# Screening of crystals of space group Imm2 that contain selenium by band gap

Among 11 crystals of space group Imm2 that contain selenium, a crystal with a band gap of 0.844 eV, to within 0.060 eV, was sought. Candidates were calculated one after another with PBEsol, using VASP 6.6.1. The following table gives the mean atomic mass of each candidate, which was known before the search began.

```
candidate	mean atomic mass (u)
Mg2HgSe3	81
Mg2Sn3SeS4	61
Hg3Se2S	132
Zn5TeSe3S	72
Zn3Pb2SeS4	82
BeCd4Te3Se2	100
Zn2CdSe3	80
Al2Se2S	49
Zn3Se2S	64
Cd3Se2S	88
Hg3SeS2	124
```

In earlier results for crystals of space group Imm2 that contain selenium, crystals whose mean atomic mass was higher mostly had a smaller band gap. Candidates were chosen with this in mind.

The first calculation, for Hg3Se2S, yielded 0.000 eV.

The value lay below the target, so the search moved to a lower mean atomic mass. For BeCd4Te3Se2, with 100 u, the calculation gave 0.656 eV.

A straight line through the last two results put the target at a mean atomic mass of about 91 u. Of the candidates left, Cd3Se2S came nearest, at 88 u, and it gave 0.600 eV.

For Cd3Se2S, the result moved in the wrong direction, so the mean atomic mass alone did not determine the outcome. To raise the result, a candidate with a lower mean atomic mass was selected, namely Zn2CdSe3 (80 u). It gave 0.860 eV.

This crystal satisfied the requirement of 0.844 eV, and the search closed after four runs.